Question: at which share of P replaced by Sb does the volume per atom of InP (zinc blende) reach 27.868 Å³, within 0.400 Å³? Calculations with LDA in VASP 6.6.1 answer it. Runs are available only at 0, 25, 50, 75 and 100 %.

The search starts at 50 %. The result is 29.032 Å³. That is too high. One run does not show which way to go. A second run is made at 0 %. It gives 24.812 Å³. A straight line through the two latest runs meets the target at about 36 %. At 25 %, the nearest setting, the run gives 26.883 Å³. No setting meets the target. The target of 27.868 Å³ lies between the results for 25 % and 50 %, but neither is within the tolerance. The closest is 25 %, with 26.883 Å³. A straight line between the two results reaches 27.868 Å³ at about 36 %.